## On the choice of pressure for a specified lattice parameter a in Sr2ZrSnO6 (P4/mmm)

The target is a lattice parameter a of 4.080 Å for Sr2ZrSnO6 (P4/mmm), with a tolerance of 0.003 Å. The pressure is varied between runs, each calculated with rigid-ion Morse in LAMMPS 22 Jul 2025. At settings other than 0, 3, 6 and 9 GPa, no runs could be done.

A first run is made at 0 GPa. It gives 4.124 Å. It is known that pressure usually shortens the lattice parameters. With the current value too high, the search therefore moves to 6 GPa, where the result is 4.080 Å. This result is close enough to the target of 4.080 Å, so the search stops here, after two runs in total.